Which of 10 crystals that contain titanium has a formation energy of -2.331 eV/atom, within 0.090 eV/atom? We calculate formation energy for one candidate at a time, at the PBE level with CP2K. The table below lists the volume per atom of each candidate, known from earlier calculations.

| candidate | structure | volume per atom (Å³) |
|---|---|---|
| TiTaW2Si4 | Pmm2 | 15.24 |
| TiRuSi2 | P4/mmm | 13.72 |
| Ti2NbVSi4 | Pmm2 | 14.69 |
| Ti2C | R-3m | 13.28 |
| TiWSeS | P3m1 | 15.71 |
| TiSn3O8 | P2 | 12.09 |
| TiWSi4 | F222 | 13.83 |
| TiNbAlC | P-6m2 | 14.24 |
| Zr2HfTiO8 | P-42m | 11.05 |
| TiAl3 | Pmm2 | 16.25 |

The choice of candidates relies on a trend from earlier results for crystals that contain titanium: a larger volume per atom mostly goes with a higher formation energy.

1. Starting with TiWSi4 yields -0.420 eV/atom.
2. Next is TiSn3O8, whose volume per atom of 12.09 Å³ is smaller. Its result is -1.805 eV/atom.
3. Linear estimation from the latest pair suggests a volume per atom near 11.43 Å³, so Zr2HfTiO8 (11.05 Å³) is next, yielding -3.350 eV/atom.

Combining the completed calculations with the search criterion places the volume per atom of the sought crystal between 11.05 Å³ and 12.09 Å³. None of the untested candidates lies within this window. Among the crystals computed so far, TiSn3O8 came closest, with -1.805 eV/atom.